Which pressure yields the wanted density in CuScO2 (R-3m)

The goal is the pressure at which CuScO2 (R-3m) has a density of 4.76 g/cm³, to within 0.01 g/cm³. Each run uses rigid-ion Morse in LAMMPS 22 Jul 2025. The available settings are 0, 1.5, 3, 4.5 and 6 GPa. No others can be computed.

The first setting tried is 0 GPa. It yields 4.58 g/cm³. So far the result is too low. We know that pressure raises the density. That points to 1.5 GPa, which gives 4.63 g/cm³.

A straight line through the last two results points to 5.4 GPa. The nearest setting we can use is 6 GPa. It gives 4.77 g/cm³. The target is 4.76 g/cm³, and this result lies within the tolerance. We stop here.

The table lists all runs in the order they were made.

| pressure (GPa) | density (g/cm³) |
|---|---|
| 0 | 4.58 |
| 1.5 | 4.63 |
| 6 | 4.77 |